Using r2SCAN in GPAW 26.7.0, I search for the biaxial strain in the (110) plane that gives ZrSiS (P4/nmm) a mean nearest-neighbour distance of 2.613 Å, with a tolerance of 0.004 Å. Runs are possible at -3, -2, -1 and 0 %, and at no settings outside this list.

The run at -3 % comes first and gives 2.532 Å. The value so far is too low. Since stretching a crystal usually moves its atoms apart, I moved to -1 %, which gave 2.586 Å. From the last two runs, a linear estimate gives roughly 0.0 %. I use 0 %, as close as the settings allow, and get 2.613 Å. This result is close enough to the target of 2.613 Å, and I end the search after three runs.